Out of 10 crystals of space group C2/m, which one has a longitudinal speed of sound of 5.445 km/s, to within 0.080 km/s? I calculated the candidates one by one with PET-OMat-S in UPET.

For each candidate we already have the mean nearest-neighbour distance from earlier calculations:

```
candidate,mean nearest-neighbour distance (Å)
FeNi2Mo2,2.4785
AlIn4N5,2.2260
Li2CrCoO4,1.9819
TaNb2P3,2.5035
Fe2Co5,2.4720
K2BiSbS4,2.9150
Pb7Te2S5,3.0141
In2NiPd,2.6884
HfW2Si6,2.6380
CrW7,2.7192
```

Earlier results show that, for crystals of space group C2/m, those with a larger mean nearest-neighbour distance mostly have a lower longitudinal speed of sound. The choice of candidates follows this.

The first candidate is AlIn4N5, with a longitudinal speed of sound of 6.217 km/s.

Too high, so the next choice is Fe2Co5, whose mean nearest-neighbour distance is larger at 2.4720 Å. The result is 5.460 km/s.

That is within tolerance, so this crystal is the answer to the search.